Runs with LDA in SIESTA 5.4.2 are used to find the biaxial strain in the (001) plane that brings the maximum zone-centre phonon frequency without LO shift of SnO (P4/nmm) to 495.2 cm⁻¹, within 5.0 cm⁻¹. Calculations are available only at -3, -1.5, 0, +1.5 and +3 %.

A first run at +1.5 % yields 444.6 cm⁻¹.

This is too low, and one run does not show which way to go, so a second run follows at +3 %. It gives 418.6 cm⁻¹.

Through the last two results, a straight line meets the target at about -1.4 %, so the next run is at -1.5 %. It gives 494.1 cm⁻¹.

The result is within the tolerance, and no further run is needed.